The task: among 13 crystals of space group P3m1, find one with a minimum direct gap of 2.140 eV, within 0.080 eV. Each candidate is calculated in turn with HSE06 in the unnamed plane-wave code. Structure relaxation was done separately, with r2SCAN. The mean atomic mass of each candidate is already known:

| candidate | mean atomic mass (u) |
|---|---|
| Cd2Pb2Te3Se | 137.6 |
| Zn3Hg3Se2S4 | 90.3 |
| Zn3Te2S | 80.6 |
| TiCdN2 | 47.1 |
| Ga3InAs2P2 | 67.0 |
| AlIn2SbP2 | 73.4 |
| Cd3Te2S | 104.1 |
| Al2AsP | 40.0 |
| AlIn2AsP2 | 65.6 |
| Cd6Te3Se2S | 103.9 |
| MgZnCd2O4 | 47.3 |
| SiC | 20.0 |
| AgGaS2 | 60.4 |

The choice is guided by earlier results. In crystals of space group P3m1, a higher mean atomic mass mostly comes with a smaller minimum direct gap.

The search begins with AlIn2AsP2. It gives 1.800 eV. That is too low. So a crystal with a lower mean atomic mass comes next: AgGaS2, whose mean atomic mass is 60.4 u. It gives 2.101 eV. It meets the tolerance. This crystal is the answer, found after two runs.